Using PBE in VASP 6.6.1, I search for the shear strain between [1-100] and [0001] that gives MgCdC2O6 (R-3) a mean nearest-neighbour distance of 1.475 Å, with a tolerance of 0.001 Å. The available settings are 0, +1.8, +3.6 and +5.4 %. I cannot run the calculation at any other value.

I start at +3.6 %, which gives 1.478 Å. This is too high. To learn which way to move, I run a second point at +1.8 %, which gives 1.482 Å.

From the last two runs, a linear estimate gives roughly +4.9 %. I use +5.4 %, as close as the settings allow, and get 1.475 Å. The search is complete after three runs, as the result falls within the tolerance.